The question addressed is at which share of Zn replaced by Mg the Young's modulus of ZnTe (zinc blende) reaches 60.6 GPa, within 2.0 GPa. This is answered by PET-OMAD-S calculations in UPET. The choice of setting is confined to 0, 25, 50, 75 and 100 %, as runs cannot be performed anywhere else.

A first run was made at 25 %, giving 51.5 GPa.

As the value is too low and the direction could not yet be judged, a second run was carried out at 50 %. A value of 42.6 GPa was obtained.

Since the last step moved away from the target, a run on the other side, at 0 %, was made and gave 60.7 GPa.

The value is accepted, since it falls within the tolerance of the target. The search ends after three runs.